Target for this search: a maximum zone-centre phonon frequency without LO shift of 185 cm⁻¹, within 6 cm⁻¹, among 10 crystals that contain selenium. The candidates are calculated one by one with vdW-DF-C09 in SIESTA.

Earlier calculations provide the mean nearest-neighbour distance for every candidate, as given in the following table.

| candidate | structure | mean nearest-neighbour distance (Å) |
|---|---|---|
| Pb2Se3S | Fmm2 | 2.629 |
| TlSe | I4/mcm | 2.911 |
| Ag3AsSe4 | I-42m | 2.520 |
| PtSnSeS3 | P3m1 | 2.528 |
| TiSe | NiAs type | 2.600 |
| Pb2TeSe | P3m1 | 3.066 |
| WSe2 | P6_3/mmc | 2.556 |
| Sn2Se3S | Fmm2 | 2.613 |
| GaHgSe2 | R-3m | 2.760 |
| CdSe | zinc blende | 2.655 |

Earlier results for crystals that contain selenium show that those with a larger mean nearest-neighbour distance mostly have a lower maximum zone-centre phonon frequency without LO shift. This trend guides the choice of candidates here. The first calculation, for Pb2Se3S, yielded 338 cm⁻¹. As the value is too high, the search moved to a larger mean nearest-neighbour distance, choosing Pb2TeSe (3.066 Å). The calculation gave 130 cm⁻¹. A linear estimate from the last two results placed the target at a mean nearest-neighbour distance of about 2.950 Å. The nearest candidate left was TlSe (2.911 Å), which gave 189 cm⁻¹. The result matches the target of 185 cm⁻¹, so this is the crystal that was looked for. The search took three runs.